For Si3N4 (Fd-3m), we search for the share of Si replaced by Ge that gives a formation energy of -0.84 eV/atom within 0.05 eV/atom. The runs use r2SCAN in VASP. Calculations are available only at 0, 33.3, 50, 83.3 and 100 %.

At 50 %, the result is -0.64 eV/atom. Too high so far. With one run, the way is unclear. We test 100 %, which gives -0.09 eV/atom.

A linear estimate from the last two runs gives about 32 %. We run at 33.3 %, the closest setting, and obtain -0.85 eV/atom. This value is close enough to -0.84 eV/atom. The search is complete after three runs.